Suppose we need the effective electron mass of Ag2GeO2 (C2/c) to be 0.774 mₑ, to within 0.006 mₑ. At which strain along [001] under uniaxial stress does that happen? Calculations with PBEsol in VASP 6.6.1 can tell us. Keep in mind that runs can only be done at the following settings: 0, +1, +2 and +3 %.

Our first try is at 0 %, and it gives 0.886 mₑ.

The first run already used a setting at the end of the range, and its value came out too high. That leaves only the settings on one side of it, so the next run uses +2 %. It gives 0.777 mₑ.

We are now within the tolerance, which ends the search after two runs.